We search 10 crystals that contain terbium for an elastic constant C11 of 142.86 GPa, within 2.00 GPa. Each candidate is calculated in turn with MACE-MPA-0 in MACE. The mean nearest-neighbour distance of each candidate is known from earlier calculations:

```
candidate              mean nearest-neighbour distance (Å)
TbSnAs (P-6m2)                                      2.9451
LiTbBi (half-Heusler)                               2.8791
TbGaAs (P-6m2)                                      2.7461
TbZn2Ga (Heusler)                                   2.8766
TbGaCd2 (Heusler)                                   3.0929
LiTbPb (half-Heusler)                               2.8841
LiTbSi (half-Heusler)                               2.7111
TbCdAs (P-6m2)                                      2.8478
TbH2 (fluorite)                                     2.2640
LiTbSn (half-Heusler)                               2.8643
```

Among crystals that contain terbium, earlier results link a larger mean nearest-neighbour distance to a lower elastic constant C11 in most cases. We use this to choose.

We start with TbGaCd2, which gives 40.68 GPa.

Too low. Next is LiTbSi, whose mean nearest-neighbour distance is smaller at 2.7111 Å. The result is 114.03 GPa.

The result falls short of the target. We move to TbH2, with a smaller mean nearest-neighbour distance of 2.2640 Å, and get 142.31 GPa.

This meets the target of 142.86 GPa. The search ends here.